We sought the biaxial strain in the (100) plane at which the minimum direct gap of TaNbV2O10 (Pm) reaches 1.756 eV, within 0.010 eV, using AM05 calculations in VASP 6.6.1. The geometries come from an earlier relaxation with r2SCAN. The accessible settings are restricted to -2.4, -1.2, 0, +1.2 and +2.4 %.

The initial run at -1.2 % resulted in 2.023 eV.

Since one run alone gives no direction and the value was too high, a second run followed at +1.2 %. It yielded 1.756 eV.

This lies within the tolerance of the target value. No further runs are needed.